Band gap of ZnTe (zinc blende) as a function of thickness of a film with (110) faces

Target: band gap of ZnTe (zinc blende) equal to 2.326 eV (tolerance 0.040 eV). Varied: thickness of a film with (110) faces. Method: PBEsol, Quantum ESPRESSO. Runs exist for 4.3, 8.6, 13 and 17.3 Å only. Other settings are not covered.

At 8.6 Å, the first calculation yields 1.859 eV.
The value is below the target, and the direction of change is not yet known. A second run at 17.3 Å gives 1.576 eV.
The previous change increased the deviation. A run at 4.3 Å, in the opposite direction, gives 2.317 eV.
This value meets the target within the tolerance, and the search is finished after three runs.